# Screening crystals of space group R32 for a chosen band gap

Which of these 9 crystals of space group R32 has a band gap of 2.282 eV? We accept anything within 0.090 eV and check candidates one by one with PBE calculations in GPAW. Before any of this, the structures had already been relaxed with PBEsol.

The mean atomic mass is known for each crystal on the list:

\begin{tabular}{lr}
\hline
candidate & mean atomic mass (u) \\
\hline
SrTi2B2O7 & 26 \\
Fe2Co & 57 \\
GaIn3O6 & 51 \\
LiTa2CuO6 & 53 \\
Na2NbNO6 & 25 \\
CsBe2BO3F2 & 28 \\
La2ZrPbO6 & 67 \\
GaInSe3 & 84 \\
SnPbBi2O6 & 84 \\
\hline
\end{tabular}

Earlier results for crystals of space group R32 show that those with a higher mean atomic mass mostly have a smaller band gap, and we use this to guide the choice. First up is GaInSe3, with a band gap of 0.000 eV. As the result falls short of the target, Fe2Co, with a lower mean atomic mass of 57 u, is calculated next and gives 0.000 eV. With the value below the target, CsBe2BO3F2 is tried next for its lower mean atomic mass of 28 u. The result is 6.198 eV. The linear estimate from the last two results is a mean atomic mass of about 46 u. We take GaIn3O6 (51 u), the closest one left, and get 1.419 eV. After four runs, the picture is this. Based on our results and the rule behind the search, the wanted crystal should have a mean atomic mass between 28 u and 51 u. When we check the untried candidates, not one of them has a mean atomic mass in that interval. So we close the search without finding it. For reference, the closest value we saw was GaIn3O6's, 1.419 eV.